# Searching among crystals of space group Amm2 for a given maximum zone-centre phonon frequency without LO shift

Which of 11 crystals of space group Amm2 has a maximum zone-centre phonon frequency without LO shift of 247 cm⁻¹, to within 10 cm⁻¹? To answer this, the maximum zone-centre phonon frequency without LO shift is calculated for one candidate at a time, with PET-OMAD-S in UPET 0.3.1. The mean atomic mass is already known for every candidate and is listed in the table below.

```
candidate,mean atomic mass (u)
Cu3AgPt2,114.78
La2Hg3Pt3,183.10
Y3Mg3Ag2Hg,84.00
Zr3Ru2WSi3,82.66
Zr2GaSb,93.48
TaNbCN,74.97
Sr2Mg5Pt5,106.01
Sr3Ca3Au2Hg2,117.82
Sr2Zn5Pt5,123.13
Zr2TiMoSi8,45.91
Zr5HfTi4Si6,62.16
```

Earlier results for crystals of space group Amm2 show that those with a higher mean atomic mass mostly have a lower maximum zone-centre phonon frequency without LO shift. This guides the choice of the next candidate.

For the first candidate, Y3Mg3Ag2Hg, the maximum zone-centre phonon frequency without LO shift comes out at 268 cm⁻¹. The result is above the target. We therefore move to a higher mean atomic mass and take Sr2Mg5Pt5 (106.01 u), which gives 382 cm⁻¹. With Sr2Mg5Pt5 the value moved in the wrong direction, which shows that mean atomic mass does not decide everything. The search continues. As the result lies above the target, the next choice is Sr2Zn5Pt5, with a higher mean atomic mass of 123.13 u. It gives 248 cm⁻¹. At 248 cm⁻¹, the result for Sr2Zn5Pt5 is close enough to 247 cm⁻¹, and three runs were needed to find it.